Adjusting strain along [001] under uniaxial stress to reach a chosen minimum direct gap for RbKCa2F6 (Fm-3m)

Runs with r2SCAN in GPAW are used to pin down the strain along [001] under uniaxial stress at which the minimum direct gap of RbKCa2F6 (Fm-3m) equals 7.12 eV, to within 0.01 eV. For reference, the available settings are 0, +1, +2 and +3 %, and no others.

First run at 0 %: 7.24 eV. Value too high on the first run, at the limit of the range. With only one side left to try, +1 % is the obvious next step. It returns 7.20 eV. The last two runs, joined by a straight line, point to roughly +3.0 %. Running at +3 %, the nearest available, gives 7.12 eV. That is within the tolerance of the target, so the search stops here after three runs.

Summary of the runs, in chronological order:

```
strain (%)  minimum direct gap (eV)
0                              7.24
1                              7.20
3                              7.12
```